Sr4Fe4O11 (Cmmm): finding the strain along [001] under uniaxial stress that gives the wanted maximum atomic spin moment

We want the strain along [001] under uniaxial stress that brings the maximum atomic spin moment of Sr4Fe4O11 (Cmmm) to 2.71 μB, give or take 0.01 μB. Calculations with PBEsol, run in Quantum ESPRESSO 7.5, are used to find it. The set-up allows -3, -2, -1 and 0 % only, so any answer has to come from one of these.

Starting at 0 %, the result is 2.79 μB. Value too high on the first run, at the limit of the range. With only one side left to try, −1 % is the obvious next step. It returns 2.75 μB.

Drawing a straight line through the last two points puts the target near −2.0 %. We run the nearest available setting, −2 %, and get 2.72 μB. Inside the tolerance, so no further runs are needed. Three runs in all.

All runs so far, in the order they were made:

```
strain (%),max. spin moment of an atom (μB)
0,2.79
-1,2.75
-2,2.72
```